## Search over biaxial strain in the (10-10) plane for the target volume per atom of SiGe (P-6m2)

This entry tracks a search for the biaxial strain in the (10-10) plane that brings the volume per atom of SiGe (P-6m2) to 20.43 Å³, within 0.02 Å³, using LDA calculations in CP2K 2026.2. Calculations are available only at the following settings: -1.5, -1, -0.5 and 0 %.

The first run, at -1.5 %, gives 20.11 Å³. The value so far is too low. Since stretching a crystal usually gives it more volume, the next setting to try is -0.5 %, which gives 20.42 Å³. That meets the target within the tolerance, which ends the search after two runs.